At which strain along [1-100] under uniaxial stress does the maximum atomic spin moment of Fe3Se2S (P-6m2) come to 2.662 μB, within 0.020 μB? Runs with PBE in GPAW 26.7.0 were made to find out. Runs were possible only at the following settings: -2.4, -1.6, -0.8 and 0 %.

The search began at 0 %, which gave 2.590 μB.

With the first run already at the end of the available settings and its result too low, only one side was left to search. The run at -0.8 % followed and gave 2.591 μB.

The step had helped but fell short, and a run further on at -2.4 % gave 2.713 μB.

A straight line through the last two runs reached the target at about -1.73 %. The nearest setting available, -1.6 %, gave 2.600 μB.

The search stopped here with no setting inside the tolerance. The target, 2.662 μB, lay between the results of the adjacent settings -2.4 % and -1.6 %, and neither was within the tolerance. Of the two, -2.4 % was closer, with 2.713 μB. A straight line between the results met the target at about -2.04 %.